# Tuning the mean nearest-neighbour distance of GdCl3 (P6_3/m) through the strain along [0001] under uniaxial stress

Our aim is a mean nearest-neighbour distance of 2.7854 Å for GdCl3 (P6_3/m), within 0.0020 Å, by choosing the strain along [0001] under uniaxial stress. We find the right setting through PBEsol calculations done with VASP 6.6.1. The settings open to us are limited to -1, 0, +1 and +2 %, so only these can be considered.

The first run, at 0 %, gives 2.7899 Å.

The result is too high. Physics helps with the next choice here: stretching a crystal usually moves its atoms apart. Following this, we move to -1 %, which gives 2.7798 Å. At this point the search stops. The results for -1 % and 0 %, two adjacent settings, enclose the target of 2.7854 Å, but neither is within the tolerance, and no setting lies between them. Of the two, 0 % comes closest with 2.7899 Å. Interpolating linearly, one would expect the target near -0.4 %.